For AlF3 (ReO3 type), the biaxial strain in the (001) plane is sought at which the band gap equals 7.628 eV to within 0.020 eV. The runs were made in Quantum ESPRESSO 7.5 with PBEsol. Only the settings -3, -2, -1 and 0 % are available for the runs.

A first run was made at 0 %, giving 7.489 eV. The first run used an extreme setting and gave too low a value. The search can therefore proceed in one direction only, and -1 % is selected next. The result is 7.624 eV. The result lies within the tolerance of the target, and no further runs are made. In total, two runs were required.